For HfZn2SnO6 (R3), the question is which biaxial strain in the (10-10) plane brings the strain normal to the plane to -0.81 %, within 0.10 %. This is answered by calculations with PBE in the unnamed code. Runs are limited to -1.6, -0.8, +0.8 and +1.6 %, and no intermediate settings are available.

A first calculation is made at -0.8 % and gives 0.58 %. So far the value is too high. It is known that a crystal that is stretched in a plane usually gets thinner across it. The search therefore moves to +0.8 %, which gives -0.33 %.

A linear estimate from the last two results places the target near +1.64 %. We therefore run at +1.6 %, the closest available setting, and obtain -0.81 %. This meets the target: at +1.6 % the value is -0.81 %, after three runs in total.